**Target density: a search among crystals of four elements**

The question is which of 13 crystals of four elements has a density of 5.152 g/cm³, within 0.100 g/cm³. We calculate the density one candidate at a time with LDA in CP2K. For reference, the known values of mean atomic mass are:

| candidate | mean atomic mass (u) |
|---|---|
| Sc2GaAsN4 (Pm) | 36.3 |
| ScAl4GaN6 (Cm) | 25.6 |
| Sn4TeSe3S4 (P3m1) | 80.6 |
| Ga2In4AsP5 (Cm) | 69.0 |
| Al3Ga2InN6 (P31m) | 34.9 |
| Ga3In3As2N4 (P3m1) | 63.3 |
| AlIn2Sb2N (I-4m2) | 85.7 |
| LaAl2BiO6 (P4_2/mcm) | 49.8 |
| Cd3SnTeSe3 (P4mm) | 102.6 |
| In7As2P3N2 (Cm) | 76.8 |
| Zr10SiSb6As (P-31m) | 97.0 |
| GaBSbP (P3m1) | 58.3 |
| Sb2As2Te3Se3 (Pm) | 101.3 |

Within crystals of four elements, the density is mostly higher when the mean atomic mass is higher, based on earlier results. We lean on that here.

Starting with Sb2As2Te3Se3, we get a density of 6.088 g/cm³. Above target, so on to Sn4TeSe3S4, where the mean atomic mass is lower (80.6 u). It gives 5.644 g/cm³. The straight line through the two most recent results hits the target at about 57.7 u in mean atomic mass. Nearest remaining is GaBSbP, at 58.3 u, giving 5.212 g/cm³. That matches the target of 5.152 g/cm³, and the search ends with this crystal.